We want to find the shear strain between [100] and [010] that brings the mean nearest-neighbour distance of Sc2GaIn2N5 (Cm) to 2.176 Å, with a tolerance of 0.002 Å, using PBEsol calculations in the unnamed code. Runs are available only at 0, +1.5, +3 and +4.5 %, and no intermediate settings may be used.

Our first run is made at 0 %, and it gives 2.200 Å. The first run sat at the very edge of the available settings, and its value came out too high. That leaves only one direction in which to move, so the next run uses +1.5 %. The result is 2.189 Å.

A straight line through the last two runs reaches the target at about +3.3 %. The nearest available setting is +3 %, and it gives 2.176 Å. This falls within the tolerance, and with it the search ends after three runs in all.